At which pressure does the c-axis product of resistivity and mean free path of Nb2C (CdI2 type) come to 22.453 ×10⁻¹⁶ Ω m², within 0.060 ×10⁻¹⁶ Ω m²? This was determined from r2SCAN calculations performed in the unnamed code. Runs are available at 0, 3, 6 and 12 GPa and at no other settings.

At 0 GPa, the initial run gave a value of 22.597 ×10⁻¹⁶ Ω m².

An extreme setting was used for the first run, and its value exceeded the target. The remaining candidates therefore all lay to one side of it. Moving to 6 GPa gave 22.028 ×10⁻¹⁶ Ω m².

The target is enclosed by the results at 0 GPa and 6 GPa. The intermediate setting 3 GPa was therefore calculated and returned 22.436 ×10⁻¹⁶ Ω m².

The result is within the tolerance, and no further runs were needed. In total the search took three runs.